We ask what strain along [001] under uniaxial stress brings the mean nearest-neighbour distance of Cu3N (ReO3 type) to 1.8779 Å, allowing a deviation of 0.0010 Å. The answer is sought through calculations with PET-MAD-S 1.6 in UPET. Only the settings -3.6, -2.4, -1.2 and 0 % are open to calculation, which means that the value in question has to be located within this fixed set.

We begin at 0 %, where the calculation gives 1.8868 Å. It is known that stretching a crystal usually moves its atoms apart. With the current value too high, this fixes the side on which the search must continue, and the run with -1.2 % returned 1.8775 Å.

This meets the target 1.8779 Å within the tolerance, which concludes the search after two runs. Interpolating between the runs, one would reach exactly 1.8779 Å at about -1.15 %.